The question here is which pressure brings the melting point of CsBr (CsCl type) to 752 K, within 60 K. We answer it with r2SCAN calculations in VASP 6.6.1. Melting points come from a machine-learned potential, with a correction to r2SCAN. The possible settings are 0, 1, 2, 3 and 4 GPa. Runs at other values are not an option.

The first run, at 4 GPa, gives 1965 K.

The opening run sat at one end of the range of settings, and its value was too high. With only one direction left to explore, we move to 2 GPa, which produces 1500 K.

The step was in the right direction but too short, so we go on to 1 GPa and get 1187 K.

On a straight line through the last two points, the target sits at about −0.4 GPa. The closest setting available is 0 GPa, with a result of 731 K.

With this result inside the tolerance, the search is complete after four runs.